At what strain along [111] under uniaxial stress does the uniaxial stress of EuO (rock salt) reach 0.95 GPa, within 0.10 GPa? Calculations with LAK in VASP answer this question. The available runs are limited to -1, -0.5, +0.5 and +1 %.

The search starts at -0.5 %, where the value is -0.65 GPa.
The current value is too low. Since more stretching needs more tensile stress, the setting should move accordingly. The next run uses +1 %. Its value is 1.36 GPa.
A straight line through the last two runs reaches the target at about +0.69 %. The nearest available setting is +0.5 %, and it gives 0.65 GPa.
The results for +0.5 % and +1 % enclose the target of 0.95 GPa. These two settings are adjacent among those available. Neither is close enough to the target. The better of the pair is +0.5 %, at 0.65 GPa. A straight line through both results crosses the target at roughly +0.71 %.

The complete sequence of runs is given in the table that follows. Each row corresponds to one run, in chronological order.

| strain (%) | uniaxial stress (GPa) |
|---|---|
| -0.5 | -0.65 |
| 1 | 1.36 |
| 0.5 | 0.65 |